# Share of Ga replaced by B as a control on the lattice parameter b of AlGa2InP4 (Amm2)

For AlGa2InP4 (Amm2), we search for the share of Ga replaced by B that yields a lattice parameter b of 7.28 Å within 0.04 Å, running PET-MAD-S 1.6 calculations in UPET. Runs are available at 0, 25, 50, 75 and 100 % and at no other settings.

A first run at 100 % returns 7.05 Å. The initial run, at the extreme setting, undershoots. Since nothing lies further out, the search continues inward with 50 %, which returns 7.52 Å.

Drawing a straight line through the two latest results puts the target near 76 %. At 75 %, the closest setting on offer, the result is 7.29 Å. The value now falls within the tolerance, which ends the search after three runs.